I went looking among 11 crystals that contain cadmium for one with a mean nearest-neighbour distance of 2.313 Å (tolerance 0.030 Å), running GPAW with PBEsol on one candidate after another.

These are the candidates, each with its known mean atomic mass:

| candidate | mean atomic mass (u) |
|---|---|
| ZnCd2Ge (F-43m) | 90.71 |
| CdRuP2 (R3m) | 68.86 |
| KLiCdTe2 (I-4m2) | 82.73 |
| MgCdGe2As4 (I-4) | 72.71 |
| CdCu2SnO4 (C2/m) | 52.78 |
| Zn3CdS4 (Amm2) | 54.60 |
| Mg2Zn3CdSe6 (P3m1) | 69.25 |
| Li8Cd4Pd3Sn (Pm-3m) | 58.95 |
| CdSnSe2 (P4/mmm) | 97.27 |
| Cd3HgSe4 (Pm) | 106.71 |
| CdCu2SnSe4 (I-4) | 84.26 |

Earlier results for crystals that contain cadmium show that those with a higher mean atomic mass mostly have a larger mean nearest-neighbour distance, so I used that to guide my choice.

The first candidate was Li8Cd4Pd3Sn. Its mean nearest-neighbour distance is 2.678 Å. That was too high. I tried CdCu2SnO4 next, with a mean atomic mass of 52.78 u, which is lower, and found 1.919 Å. A linear estimate from the two latest results gives a mean atomic mass near 55.98 u. I picked Zn3CdS4, whose mean atomic mass of 54.60 u is closest, and found 2.333 Å. So this is the crystal I was looking for, and I stopped after three runs.